Searching crystals that contain gold for a target maximum zone-centre phonon frequency without LO shift

Target: a maximum zone-centre phonon frequency without LO shift of 254 cm⁻¹, within 10 cm⁻¹. Candidates: 13 crystals that contain gold. Method: AM05 in SIESTA, one candidate per run.

The mean nearest-neighbour distance of every candidate is known from earlier calculations:

| candidate | structure | mean nearest-neighbour distance (Å) |
|---|---|---|
| Cd2AuPtPb2 | F222 | 2.8845 |
| YInAu2 | Heusler | 2.9779 |
| Cd2NiAuPb2 | F222 | 2.8291 |
| Cd2AgAuPb2 | F222 | 2.9269 |
| ZnAu | CsCl type | 2.7096 |
| NaAu2 | P6/mmm | 2.7917 |
| AlAu2 | I4/mmm | 2.7284 |
| AgAu3O2 | R-3m | 2.0849 |
| InCd2AuSe4 | I-42m | 2.6241 |
| Al5AuS8 | F-43m | 2.3543 |
| Cu3Au | Cu3Au type | 2.6249 |
| In2Au | antifluorite | 2.8337 |
| TiAu4 | I4/m | 2.8062 |

Earlier results for crystals that contain gold show that a larger mean nearest-neighbour distance mostly goes with a lower maximum zone-centre phonon frequency without LO shift. This guides the choice.

The search starts with Cd2NiAuPb2, which gives 203 cm⁻¹. A smaller mean nearest-neighbour distance should raise the result, so AlAu2 (2.7284 Å) follows and gives 219 cm⁻¹. Below the target. Next is Cu3Au, whose mean nearest-neighbour distance is smaller at 2.6249 Å, giving 258 cm⁻¹. That matches the target of 254 cm⁻¹, so this is the crystal sought. The search ends after three runs.